## Target lattice parameter c for AlAgTe2 (P3m1): search over share of Ag replaced by Li

The aim is to find the share of Ag replaced by Li at which the lattice parameter c of AlAgTe2 (P3m1) reaches 7.5133 Å, within 0.0030 Å. This is determined by calculations with r2SCAN in the unnamed code. Calculations are available only at the following settings: 0, 33.3, 66.7 and 100 %.

At 33.3 %, the first run yields 7.5049 Å.

This is below the target, and a single run does not show which way to go, so a second run is made at 66.7 %. It gives 7.4751 Å.

Since the result moved away from the target, the next setting, 0 %, lies on the other side. It gives 7.5184 Å.

The target of 7.5133 Å falls between the results for 0 % and 33.3 %, which are neighbouring settings. Both results miss it by more than the tolerance. The nearest is 0 %, which gives 7.5184 Å. On a straight line between the two, the target corresponds to roughly 13 %.